The aim is to establish, by rigid-ion Morse calculations in LAMMPS, the share of Sr replaced by Ba at which the mean nearest-neighbour distance of Sr2ZrO4 (I4/mmm) equals 2.194 Å to within 0.004 Å. Runs are limited to 0, 25, 50, 75 and 100 %, and no intermediate settings are available.

The first run, at 50 %, gives 2.229 Å. Too high, and the direction is not yet known, so a second point was taken at 75 %, giving 2.249 Å.

The last two runs, joined by a straight line, point to about 6 %. The run at 0 %, the nearest available, gives 2.191 Å. That lies within tolerance, and no further runs are needed.